Among 12 crystals that contain scandium, one with a band gap of 1.36 eV is sought. The tolerance is 0.20 eV. Calculations use PBE in VASP 6.6.1 and cover one candidate per run. Earlier calculations give the formation energy for every candidate. The table lists them.

```
candidate      structure  formation energy (eV/atom)
NaSc3HgSb2As2       Cmm2                       −0.41
Sc2Zn2CdO6           R3m                       −2.24
Sc2Sb2Te3Se3          Pm                       −0.80
Y2Sc2AlN5         I4/mmm                       −1.56
Lu3ScAg4           Im-3m                       −0.33
ScCuS2            Pmn2_1                       −1.10
Sc3AlGa2B2N8          C2                       −0.95
Sc2BeP2S           P-6m2                       −0.93
ScAlCu2O4           C2/m                       −2.18
ScGaO3              Pnma                       −2.62
ScInCu2          Heusler                       −0.32
Sc2O3               Ia-3                       −3.56
```

For crystals that contain scandium, earlier results link the formation energy to the band gap. A higher formation energy mostly means a smaller band gap. Candidates are chosen accordingly. The search starts with Sc2Sb2Te3Se3. The calculated band gap is 0.37 eV. The result falls short. The search moves to a lower formation energy. The candidate is Y2Sc2AlN5, at −1.56 eV/atom. The result is 0.21 eV. The rule of thumb fails for Y2Sc2AlN5. Its result lies further from the target. Other factors besides the formation energy matter. Since the value is too low, Sc2Zn2CdO6 follows. Its formation energy of −2.24 eV/atom is lower. The calculation gives 1.28 eV. This crystal is the one sought. The search ends after three runs.